**Which pressure gives CaY2CrO6 (R-3) the wanted volume per atom**

At what pressure does the volume per atom of CaY2CrO6 (R-3) come to 12.208 Å³ within 0.050 Å³? I determined this with LAK calculations in VASP 6.6.1. The available runs cover 0, 4, 8 and 12 GPa and nothing in between.

I start at 0 GPa and get 12.983 Å³. With the value too high, I used what is known from physics: pressure lowers the volume per atom. That pointed me to 8 GPa, and the run gave 12.206 Å³.

That is within the tolerance, so I ended the search here after two runs. By interpolation between runs, the value would be exactly 12.208 Å³ at about 7.98 GPa.